The task is to find, among 9 crystals that contain calcium, one with an elastic constant C12 of 69 GPa within 2 GPa. Candidates are calculated one by one with PBEsol in VASP. The mean nearest-neighbour distance of each candidate is known from earlier calculations and is listed below.

```
candidate             mean nearest-neighbour distance (Å)
CaCoNiGe2 (I-4m2)                                    2.48
CaCdC2O6 (R-3)                                       1.50
Ca3Al (Fm-3m)                                        3.39
CaAuSb (P6_3/mmc)                                    2.89
CaTeO4 (I4_1/a)                                      1.94
CaTaNO2 (P4/mmm)                                     2.15
Ca2Ge (antifluorite)                                 3.08
CaF2 (rutile)                                        2.24
CaMg2Bi2 (P-3m1)                                     2.99
```

Earlier results for crystals that contain calcium show that those with a larger mean nearest-neighbour distance mostly have a lower elastic constant C12. This guides the choice among the candidates.

First comes CaTaNO2. Its elastic constant C12 is 83 GPa.

Too high, so the search moves to a larger mean nearest-neighbour distance. The choice is CaCoNiGe2, with 2.48 Å, which gives 47 GPa.

The last two results, joined by a straight line, call for a mean nearest-neighbour distance near 2.28 Å. Among those left, CaF2 (2.24 Å) is closest. It gives 68 GPa.

This is the crystal that was looked for, and the search stops here.